This search looked for a mean nearest-neighbour distance of 2.624 Å, within 0.030 Å, among 15 crystals of two elements. The mean nearest-neighbour distance was computed candidate by candidate with SevenNet-l3i5 in SevenNet. The candidates and their known mean atomic masses are listed below.

```
candidate    structure  mean atomic mass (u)
AlCo3       Cu3Au type                  50.9
AgIr              Cmmm                 150.0
TaW5              Cmmm                 183.4
LiIn             Fd-3m                  60.9
WB2               R-3m                  68.5
ZrN          rock salt                  52.6
NiF3              R-3c                  28.9
TiCu            P4/nmm                  55.7
PdTe2        CdI2 type                 120.5
Mn3Sb       Cu3Au type                  71.6
YC6              Pm-3m                  23.0
SiGe            Cmc2_1                  50.4
BeTe       zinc blende                  68.3
ZrZn2      cubic Laves                  74.0
AlNi         CsCl type                  42.8
```

Earlier results for crystals of two elements showed that those with a higher mean atomic mass mostly had a larger mean nearest-neighbour distance. This trend guided the choice of candidates.

The first candidate was AlCo3, with a calculated mean nearest-neighbour distance of 2.527 Å. Since the value fell short of the target, LiIn was chosen for its higher mean atomic mass of 60.9 u. Its result was 2.989 Å. A linear estimate from the last two results placed the target near a mean atomic mass of 53.0 u. The closest candidate left was ZrN, at 52.6 u, which gave 2.307 Å. The result lay below the target. The next candidate, TiCu, had a higher mean atomic mass (55.7 u) and gave 2.604 Å. This was the crystal sought, and the search for 2.624 Å ended after four runs.